**Biaxial strain in the (11-20) plane as a control parameter for the effective hole mass of Y2SO2 (P-3m1)**

The question addressed here is the biaxial strain in the (11-20) plane needed for the effective hole mass of Y2SO2 (P-3m1) to reach 0.873 mₑ within 0.005 mₑ. It is answered by LDA calculations run in VASP. The structures were taken from an earlier relaxation with PBE. Calculations are available only at -1, 0, +1 and +2 %.

At 0 %, the starting point, the value is 0.970 mₑ. A value above the target after one run leaves the direction open, so the next run is placed at -1 %. The result is 0.972 mₑ.

Reversing the direction of the last step, the next run at +1 % gives 0.913 mₑ. A straight line through the previous two results crosses the target at about +2.4 %. Taking the nearest available setting, +2 %, yields 0.871 mₑ. This lies within the tolerance, and the search ends after four runs.